Calculations with PET-OMAD-S in UPET were performed for one candidate at a time, to identify which of 11 crystals that contain beryllium has a Young's modulus of 100.2 GPa within 3.0 GPa. Values of the volume per atom from earlier calculations are collected below for all candidates.

```
candidate           volume per atom (Å³)
ZnBe2Cd4HgSe8 (Cm)                24.327
MgBeSe2 (P3m1)                    21.270
BeTe (rock salt)                  18.625
Be2CdS3 (I-4m2)                   17.198
Be4Se3S (P-43m)                   16.176
Be2Pb2AsP3 (R3m)                  21.194
BeO (rock salt)                    5.936
BeSe (zinc blende)                16.888
ZnBeTeSe (Ima2)                   22.206
Zn4BeS5 (I-4m2)                   18.146
BeSnSb2 (I-42d)                   27.462
```

Among crystals that contain beryllium, a larger volume per atom has mostly gone with a lower Young's modulus in earlier results, and the selection was made accordingly. Starting with BeSe, the Young's modulus comes out as 125.4 GPa. To lower the result, a candidate with a larger volume per atom was selected: BeTe, with 18.625 Å³. It gives 87.1 GPa. A straight line through the last two points reaches the target at a volume per atom of about 18.031 Å³. Among the candidates not yet calculated, Zn4BeS5 (18.146 Å³) is closest and yields 98.7 GPa. This crystal meets the criterion, and the search stops here.